Finding a target volume per atom among crystals of space group P6_3/mmc

Among 10 crystals of space group P6_3/mmc, one with a volume per atom of 34.8 Å³, within 0.5 Å³, was sought. Each candidate was calculated in turn with r2SCAN+rVV10 in VASP.

Each candidate's mean atomic mass was known beforehand, as listed here.

| candidate | mean atomic mass (u) |
|---|---|
| NbS2 | 52.34 |
| MoSe2 | 84.63 |
| MoS2 | 53.36 |
| RuSe2 | 86.34 |
| Sn | 118.71 |
| BN | 12.41 |
| CrSe2 | 69.98 |
| Cu3P | 55.40 |
| Nb2Al3Pt | 76.97 |
| MoTe2 | 117.05 |

The choice of the next candidate was guided by earlier results for crystals of space group P6_3/mmc: in these, a higher mean atomic mass was mostly found together with a larger volume per atom. The search began with BN, whose volume per atom came out as 8.8 Å³. Being too low, this pointed to a crystal with a higher mean atomic mass. The choice was Sn, with 118.71 u, and it gave 34.8 Å³. The search ended here, since this crystal was the one being looked for.